Search for a given mean nearest-neighbour distance in crystals of space group I-4m2

The search covers 12 crystals of space group I-4m2 for a mean nearest-neighbour distance of 2.0667 Å, within 0.0200 Å. Each candidate is run separately with PBE in the unnamed code. Already known for all candidates is the mean atomic mass:

| candidate | mean atomic mass (u) |
|---|---|
| Zn3TeS2 | 65 |
| GeSb2Te2S2 | 91 |
| GdGeSn | 116 |
| La2Ga5In5Pt | 107 |
| Si9Sn | 37 |
| GaIn4Bi3As2 | 131 |
| Hg3TeS2 | 132 |
| In2GeTe2S2 | 89 |
| Si2Ge | 43 |
| ZrNiRuSi2 | 61 |
| LuAgSO | 83 |
| KScF4 | 27 |

For crystals of space group I-4m2, earlier results suggest that the mean nearest-neighbour distance is mostly larger where the mean atomic mass is higher, so the choice follows the mean atomic mass.

First up is LuAgSO, at 2.4552 Å.

This is too high. The next candidate should have a lower mean atomic mass. KScF4, at 27 u, gives 2.0687 Å.

This is the crystal that was wanted, and the search ends.